I looked for the pressure at which MgAlGaSe4 (I-4) has a mean nearest-neighbour distance of 2.392 Å, allowing 0.002 Å either way, and used r2SCAN in the unnamed plane-wave code for every run. The settings are limited to 0, 1, 2 and 4 GPa, so any run has to use one of them.

The search began at 0 GPa, with a result of 2.429 Å. At this point the result was too high. It is known that pressure usually brings the atoms closer together, and that told me which side to search on. The next setting was 1 GPa, with a result of 2.419 Å. Drawing a straight line through the last two results, I expected the target near 3.7 GPa. The closest setting I could use was 4 GPa, which gave 2.393 Å. With 2.393 Å at 4 GPa, the target of 2.392 Å is met. The search took three runs.